**Share of Na replaced by Li as a handle on the band gap of NaCNO (R3m)**

Using PBE in Quantum ESPRESSO, we vary the share of Na replaced by Li for NaCNO (R3m) until its band gap comes to 4.44 eV, within 0.02 eV. Only the settings 0, 33.3, 66.7 and 100 % are available for runs.

The search begins with a run at 33.3 %, which gives 4.54 eV. The value is above the target. Since one run gives no direction, we try 66.7 % next, which gives 4.67 eV. From the last two runs, a linear estimate places the target at about 8 %. At 0 %, the nearest available setting, we obtain 4.44 eV. This is within the tolerance, so the search ends here.